Among 8 crystals of space group P-6m2, one with a density of states near the Fermi level of 0.110 states/eV per atom to within 0.020 states/eV per atom was sought. Candidates were calculated one at a time with PBE in ABINIT. All crystal structures were relaxed beforehand with PBEsol.

The mean atomic mass is already known for every candidate and is listed below.

```
candidate	mean atomic mass (u)
Li2NbAgO4	34.83
CrMo2N3	47.65
Li2NF	11.72
Zr4AlGe	77.42
Zr4AlSn	85.10
GaHg2BC2	84.29
TiAlMoC	45.70
Zr4AlPb	99.85
```

Earlier results for crystals of space group P-6m2 show that those with a higher mean atomic mass mostly have a higher density of states near the Fermi level. This trend guided the choice of candidates.

1. Calculation starts with Zr4AlGe, which gives 0.747 states/eV per atom.
2. Too high. A crystal with a lower mean atomic mass is chosen, Li2NbAgO4 (34.83 u), and gives 0.189 states/eV per atom.
3. The value lies above the target. The search therefore moves to Li2NF, whose mean atomic mass of 11.72 u is lower, and obtains 0.108 states/eV per atom.

This matches 0.110 states/eV per atom within the tolerance, and the search ends with this crystal.